The biaxial strain in the (0001) plane is varied until the mean nearest-neighbour distance of CdZnS2 (P3m1) comes to 2.4059 Å, within 0.0020 Å. The runs use Stillinger-Weber in LAMMPS 22 Jul 2025. The available settings are 0, +1, +2 and +3 %, and no others can be run.

At 0 %, the first value is 2.3952 Å.

So far the result is too low. It is known that stretching a crystal usually moves its atoms apart. This points to +2 % as the next setting, which gives 2.4111 Å.

Drawing a straight line through the last two results puts the target near +1.3 %. The next run is at +1 %, the nearest setting available, and gives 2.4030 Å.

Among the available settings, none hits the target. The results for +1 % and +2 % bracket 2.4059 Å, and these two settings are neighbours. The better of them is +1 %, with 2.4030 Å. By linear interpolation, the target would be reached at roughly +1.4 %.